This section records a search for the uniaxial strain along x at which the energy above the undeformed crystal of BN (wurtzite) equals 6 meV/atom to within 1 meV/atom. All runs used PBEsol in the unnamed code. Only the settings -3, -2.4, -1.8, -1.2 and −0.6 % are open to calculation here.

A first calculation at −2.4 % gives 11 meV/atom. So far the value is too high. Since the energy rises as the crystal is deformed further, I moved to −1.8 %, which gives 6 meV/atom. The result meets the target of 6 meV/atom within the tolerance, so the search ends after two runs.